# Finding the biaxial strain in the (0001) plane at which TiSnTeS3 (P3m1) reaches a target mean nearest-neighbour distance

At which biaxial strain in the (0001) plane does the mean nearest-neighbour distance of TiSnTeS3 (P3m1) come to 2.5462 Å, within 0.0006 Å? Calculations with PBE+D3(BJ), run in VASP, are used to settle this. The available settings are -0.5, 0, +0.5 and +1 %, and runs at any other setting are not possible.

Starting at 0 %, the workflow obtains 2.5502 Å.

It is known that stretching a crystal usually moves its atoms apart. With the value so far too high, the workflow continues on the side this indicates and calculates -0.5 %, which yields 2.5462 Å.

The result is within the tolerance, so the workflow accepts it and stops the search.